**Search over strain along a shortest lattice vector under uniaxial stress for a specified film height of BiSbTe2Se (single layer)**

For BiSbTe2Se (single layer), the strain along a shortest lattice vector under uniaxial stress is sought at which the film height equals 7.19 Å to within 0.01 Å. The film height is calculated with PET-OMat-S using UPET. Only the settings -3, -1.5, 0, +1.5 and +3 % were available for the calculations.

The first run, at 0 %, gave 7.14 Å. As the value is too low and the direction is not yet known, a second point was calculated at +3 %. The result was 7.06 Å.

A straight line through the last two runs reaches the target at about -1.9 %. The nearest available setting, -1.5 %, gave 7.18 Å. The target is thus met within the tolerance, and the search concludes.

All runs mentioned so far are summarised below, in the order they were made.

| strain (%) | height (Å) |
|---|---|
| 0 | 7.14 |
| 3 | 7.06 |
| -1.5 | 7.18 |